To find which of 11 crystals that contain germanium has an effective hole mass of 2.191 mₑ within 0.100 mₑ, I calculated the candidates one by one with rVV10 in the unnamed code.

Earlier calculations provide the band gap for each candidate, as listed in the following table.

| candidate | band gap (eV) |
|---|---|
| Ge4TeSe2S (Cm) | 0.876 |
| Ba2GeSnF8 (P4mm) | 3.481 |
| MgGe2SnO4 (Amm2) | 1.259 |
| Si3Ge2SnC6 (P-62m) | 1.198 |
| ZnGeSn2O4 (Pm) | 0.703 |
| Ga2GeSb2S7 (P3m1) | 0.407 |
| GeSnF4 (P2_1) | 3.691 |
| Ge4SeS3 (R3m) | 0.521 |
| GeSnO2 (P4mm) | 0.942 |
| GeSnBi2Sb2S8 (R3m) | 0.560 |
| Cr2SiGeTe6 (R3) | 0.361 |

To choose among the candidates, I relied on earlier results for crystals that contain germanium: in these, the effective hole mass is mostly larger where the band gap is larger. Starting with GeSnBi2Sb2S8, I obtain 0.736 mₑ. Since the result falls short of the target, the next candidate has a larger band gap. I took MgGe2SnO4 (1.259 eV) and obtained 1.396 mₑ. Because this is too low, I picked Ba2GeSnF8 next, with a larger band gap (3.481 eV). The calculation yields 3.178 mₑ. Based on the results so far and the rule that guided the search, the crystal I was looking for should have a band gap between 1.259 eV and 3.481 eV. None of the candidates I had not yet tried falls in that range, so I ended the search after three runs. The closest result was that of MgGe2SnO4, with 1.396 mₑ.